For Ti4NbN5 (R-3m), I look for the strain along [11-20] under uniaxial stress at which the volume per atom comes to 9.80 Å³, within 0.01 Å³, using PET-MAD-S 1.6 in UPET 0.3.1. Keep in mind that the setup allows -0.75, 0, +0.75 and +1.5 % and nothing else.

The first run, at 0 %, gives 9.77 Å³.

At this point the result is too low, and stretching a crystal usually gives it more volume. That points to +0.75 %, and the run there gives 9.80 Å³.

That is within the tolerance, and the search stops here.